Finding the biaxial strain in the (001) plane that gives K4Li2AsP (Amm2) the wanted density

We need the biaxial strain in the (001) plane that brings the density of K4Li2AsP (Amm2) to 1.982 g/cm³, within 0.007 g/cm³. Runs are made with PBE in VASP 6.6.1. Results can be obtained only for -3, -1.5, 0, +1.5 and +3 %.

We begin at 0 % and get 1.903 g/cm³.

The value so far is too low. Since stretching a crystal usually lowers its density, the next setting is -3 %. It gives 1.981 g/cm³.

This is within the tolerance. The search ends after two runs.